Which strain along [1-100] under uniaxial stress gives TaNbCo8Mo2 (P3m1) a density of 10.79 g/cm³, allowing 0.01 g/cm³? The answer comes from calculations with PBEsol, run in the unnamed code. Runs can only be done at -1, 0, +1 and +2 %. Nothing in between is available.

At 0 %, the first calculation yields 10.90 g/cm³. We know that stretching a crystal usually lowers its density. With the value so far too high, the next setting to try is +2 %. It gives 10.79 g/cm³. The target of 10.79 g/cm³ is met within the tolerance, and the search finishes after two runs.